The task is to find the biaxial strain in its plane that brings the maximum zone-centre phonon frequency without LO shift of ZnCl2 (single layer) to 281 cm⁻¹, within 1 cm⁻¹. Each run uses PBE in Quantum ESPRESSO 7.5. Only the settings -2, -1, 0, +1 and +2 % are available for this search.

The search begins at −1 %, which yields 275 cm⁻¹. Too low so far. Since one run cannot show the direction, the search tries +1 % next, which gives 264 cm⁻¹.

A linear estimate from the last two runs puts the target near −2.1 %. The run at −2 %, the closest setting available, gives 281 cm⁻¹. With this result inside the tolerance, the search concludes after three runs.